### Finding a suitable band gap among crystals that contain antimony

This page records a search among 10 crystals that contain antimony for a band gap of 0.88 eV (tolerance 0.04 eV). Each candidate was calculated individually with r2SCAN as implemented in GPAW 26.7.0. Before these calculations, all structures were relaxed with PBE. Each candidate is listed below together with its known mean atomic mass.

```
candidate            mean atomic mass (u)
Al2Ga3Sb2As2P (Cm)                     69
AlFeSbN (P3m1)                         55
Na6BiSb (P-6m2)                        59
Au6SnSb (Pmm2)                        178
AlGaIn2Sb3As (Pmm2)                    96
Al2Ga2SbAs3 (Fmm2)                     67
Li2NbSbO6 (R3)                         32
InSb (zinc blende)                    118
Al2GaSb3 (P3m1)                        81
InAlSb2 (R3m)                          96
```

For crystals that contain antimony, earlier results indicate that the band gap is mostly smaller where the mean atomic mass is higher. The choice of candidates follows this tendency.

The search begins with AlGaIn2Sb3As, which gives 0.16 eV. The value lies below the target. Al2Ga2SbAs3, whose mean atomic mass is lower at 67 u, is therefore calculated next and gives 0.90 eV. Since the value is within the tolerance, this crystal is identified as the one sought, and no further candidates need to be examined.